Which of 12 crystals of space group Cmmm comes to a maximum zone-centre phonon frequency without LO shift of 399 cm⁻¹, within 7 cm⁻¹, was determined through successive r2SCAN calculations in GPAW 26.7.0, one candidate per run. For each candidate, the mean nearest-neighbour distance had already been calculated. These values are as follows.

| candidate | mean nearest-neighbour distance (Å) |
|---|---|
| TiSi | 2.631 |
| TaAl3 | 2.730 |
| AlMo | 2.689 |
| TiMo | 2.663 |
| TaW | 2.779 |
| NbMo | 2.770 |
| AlW | 2.691 |
| ReW | 2.705 |
| Li2CoCl4 | 2.465 |
| TaSi | 2.588 |
| NbAl | 2.822 |
| TaAl | 2.825 |

Among crystals of space group Cmmm, a larger mean nearest-neighbour distance has in earlier results mostly gone with a lower maximum zone-centre phonon frequency without LO shift, which served as a guide in choosing the next candidate. The first candidate is NbMo, whose maximum zone-centre phonon frequency without LO shift comes out as 246 cm⁻¹. As the value is below the target, TaSi is chosen next for its smaller mean nearest-neighbour distance of 2.588 Å, and it gives 398 cm⁻¹. Its result meets the target of 399 cm⁻¹ within the tolerance, which identifies it as the crystal sought.